Which of 12 crystals of three elements has a refractive index at 589 nm of 2.6, within 0.1? To find out, I calculated the refractive index at 589 nm of the candidates one at a time with PBEsol in GPAW 26.7.0. From earlier calculations, the minimum direct gap of every candidate is already known. The values are as follows.

```
candidate                  minimum direct gap (eV)
Pb3Te2Se (I4/mmm)                             0.26
SrBi2O6 (P-31m)                               1.66
CuBSe2 (I-42d)                                1.36
RbCdF3 (cubic perovskite)                     4.67
GaCuSe2 (I-42d)                               0.15
LaAlO3 (cubic perovskite)                     3.52
Bi2TeO6 (Cmce)                                1.33
KHS (Pmc2_1)                                  3.00
MgSiO3 (R-3)                                  6.15
TiSnBr6 (Fm-3m)                               1.26
SiC2N4 (Pn-3m)                                4.23
YCuS2 (P-4m2)                                 1.61
```

For crystals of three elements, earlier results indicate that the refractive index at 589 nm is mostly lower where the minimum direct gap is larger. The choice of candidates followed this. Starting with LaAlO3, I obtained a refractive index at 589 nm of 2.3. Since this falls short of the target, I turned to a crystal with a smaller minimum direct gap, namely KHS (3.00 eV), and obtained 1.7. The value for KHS departed from the target rather than approaching it. The minimum direct gap therefore cannot be all that matters, but the search continued. As the value was too low, I moved to YCuS2, whose minimum direct gap of 1.61 eV is smaller. It gave 3.6. A linear estimate from the last two results gives a minimum direct gap of about 2.34 eV. The closest remaining candidate is SrBi2O6, with 1.66 eV, which gave 2.5. This crystal is therefore the one sought, found after four runs.